**Which of the point defects in crystals that contain copper has the wanted change in volume per atom**

Using UPET 0.3.1 with PET-OMAD-S+D3(BJ), we calculate the change in volume per atom of 10 point defects in crystals that contain copper one at a time, until one reaches −1.01 % within 0.10 %.

Earlier calculations provide the distance to the site's neighbours of every candidate, which we collect here.

| candidate | crystal structure | defect | mean distance to neighbours (Å) |
|---|---|---|---|
| GaCuSe2 | I-42d | 12.5% Cl | 2.4844 |
| Ga3InCu4O8 | P2/m | Al-doped, cell of 32 atoms | 1.9439 |
| Cu2O | Pn-3m | 12.5% N | 1.7828 |
| ZnCu2GeS4 | I-42m | Ga-doped, cell of 40 atoms | 2.2620 |
| Cu2ZnSnSe4 | I-4 | Al-doped, cell of 32 atoms | 2.4106 |
| GaCuTe2 | I-42d | Cd-doped, cell of 40 atoms | 2.7384 |
| CuInS2 | I-42d | Se-doped, cell of 32 atoms | 2.6288 |
| InCuSe2 | I-42d | Zn-doped, cell of 40 atoms | 2.4327 |
| Cu2ZnSnS4 | I-42m | Ga-doped, cell of 32 atoms | 2.2938 |
| GaInCu2O4 | P-3m1 | Hg-doped, cell of 32 atoms | 2.2793 |

Earlier results for point defects in crystals that contain copper show that those with a larger distance to the site's neighbours mostly have a larger change in volume per atom. We use this to guide the choice of candidates.

We start the search with Se-doped CuInS2 and obtain 1.68 %. We are above the target, and a crystal with a smaller distance to the site's neighbours comes next: Ga-doped ZnCu2GeS4, at 2.2620 Å. Its result is −0.06 %. That lies above the target, so we look for a smaller distance to the site's neighbours. The choice is Al-doped Ga3InCu4O8, whose distance to the site's neighbours is 1.9439 Å, and the result is −1.05 %. This crystal is the one we were looking for, so the search ends here.